## A target bulk modulus among crystals that contain molybdenum

We look for a crystal among 15 crystals that contain molybdenum whose bulk modulus is 53 GPa, to within 1 GPa. Each candidate is calculated in turn, using MACE-MPA-0+D3(BJ) in MACE 0.3.16.

The candidates and their mean nearest-neighbour distances, known from earlier calculations, are shown in the table below.

| candidate | mean nearest-neighbour distance (Å) |
|---|---|
| W3MoTeSe3S4 (Pm) | 2.47 |
| WMo2Se6 (Cm) | 2.53 |
| W2MoSe3S3 (Cm) | 2.45 |
| MoTeSe (P6_3mc) | 2.60 |
| W3MoSe2S6 (Cm) | 2.43 |
| Mo3Te2S4 (Cm) | 2.48 |
| WMoTe4 (P-6m2) | 2.72 |
| MoTeSe (P-6m2) | 2.63 |
| W2Mo2SeS7 (Cm) | 2.41 |
| W2MoSe2S4 (Cm) | 2.43 |
| WMoSe4 (P-6m2) | 2.54 |
| W4MoS10 (Cm) | 2.41 |
| MoTeSe (R3m) | 2.61 |
| WMoSeS3 (P3m1) | 2.43 |
| WMoTeS3 (Pmn2_1) | 2.46 |

Earlier results for crystals that contain molybdenum show that those with a larger mean nearest-neighbour distance mostly have a lower bulk modulus. This trend guides the choice of candidates. Candidate one is W3MoTeSe3S4. Its calculated bulk modulus is 60 GPa. The target is lower than this result. A candidate with a larger mean nearest-neighbour distance is therefore chosen. WMoSe4, at 2.54 Å, gives 61 GPa. Against the trend, WMoSe4 gives a result further from the target. The search goes on, with mean nearest-neighbour distance as a guide but not a rule. To bring the value down, a candidate with a larger mean nearest-neighbour distance is needed. MoTeSe (R3m), whose mean nearest-neighbour distance is 2.61 Å, gives 53 GPa. The tolerance is met by this crystal. The search took three runs in total.